The question here is at which strain along [010] under uniaxial stress the mean nearest-neighbour distance of Bi4BrNO4 (C2/m) reaches 2.2990 Å, within 0.0008 Å. Calculations with PBEsol in VASP answer it. Keep in mind that we can only run the calculations at -4.5, -3, -1.5 and 0 %, so the answer has to be one of those settings.

The first run, at -4.5 %, gives 2.2934 Å. The current result is too low, and stretching a crystal usually moves its atoms apart. Putting those two together, the next setting to try was -1.5 %. It gave 2.3044 Å. If the value changed linearly, the target would be reached near -3.0 %. So the next run is at -3 %, the nearest setting available, giving 2.2988 Å. That is close enough to 2.2990 Å, so no further runs were needed.